## Selection from crystals of space group C222 that contain oxygen for a given mean nearest-neighbour distance

10 crystals of space group C222 that contain oxygen are candidates. Target mean nearest-neighbour distance: 1.991 Å, within 0.010 Å. Each is calculated in turn with rigid-ion Morse in LAMMPS 22 Jul 2025. Candidates and their known mean atomic mass:

| candidate | mean atomic mass (u) |
|---|---|
| Zr2GeO6 | 39.0 |
| Ti3SiO8 | 25.0 |
| Ge3SnO8 | 38.7 |
| TiSn3O8 | 44.3 |
| ZrSi4GeO12 | 26.0 |
| Si4GeSnO12 | 27.5 |
| ZrTi3O8 | 30.2 |
| ZrTi2O6 | 31.4 |
| MgZn5O6 | 37.3 |
| TiSi2O6 | 22.2 |

In earlier results for crystals of space group C222 that contain oxygen, the mean nearest-neighbour distance is mostly larger when the mean atomic mass is higher. This is used to pick candidates.

The first candidate, Zr2GeO6, gives 1.845 Å.

The result is too low, so TiSn3O8 follows, its mean atomic mass higher at 44.3 u. Result 1.986 Å.

This crystal lies within tolerance of the target, and the search is complete.